Among 8 crystals of space group Pmmn, which one has a net spin moment per atom of 1.17 μB, to within 0.03 μB? Candidates are calculated one after the other with PBEsol in Quantum ESPRESSO 7.5. For all candidates, the density of states near the Fermi level has already been calculated. The values are collected below.

```
candidate,DOS within 0.2 eV of the Fermi level (states/eV per atom)
Co3Ag,1.08
FeNi3,0.86
CoPd,1.09
NiPt,1.47
NiPd,1.56
CoCu,0.85
FeNi,0.85
CoNi,1.04
```

Among crystals of space group Pmmn, a higher density of states near the Fermi level has mostly been found together with a smaller net spin moment per atom in earlier results, and the search is directed accordingly.

The search begins with NiPd. Its net spin moment per atom is calculated to be 0.53 μB. The value lies below the target. The search therefore moves to CoPd, whose density of states near the Fermi level of 1.09 states/eV per atom is lower, and obtains 1.08 μB. A straight line through the last two results places the target at a density of states near the Fermi level of about 1.01 states/eV per atom. Of the remaining candidates, CoNi comes closest, at 1.04 states/eV per atom, and gives 1.19 μB. This crystal meets the criterion, and no further candidates need to be examined.